Calculations at the HSE06 level in the unnamed plane-wave code were used to locate the biaxial strain in the (0001) plane at which LiAlO2 (R-3m) attains a minimum direct gap of 8.2 eV, to within 0.1 eV. Structural relaxation preceded these calculations and was done with PBEsol. Runs can be carried out only at -2.4, -1.2, 0, +1.2 and +2.4 %, with no intermediate settings.

We began at 0 %, which yields 8.4 eV. This exceeds the target, so a second run at -1.2 % was needed to see which way to proceed, and it gives 8.7 eV.

According to a linear estimate from the last two runs, the target is reached at about +0.8 %. At +1.2 %, the closest available setting, we find 8.1 eV. This agrees with the target of 8.2 eV within the tolerance, and the search therefore ends here.

The table below lists all of the runs described above, in the order in which they were carried out.

| strain (%) | minimum direct gap (eV) |
|---|---|
| 0 | 8.4 |
| -1.2 | 8.7 |
| 1.2 | 8.1 |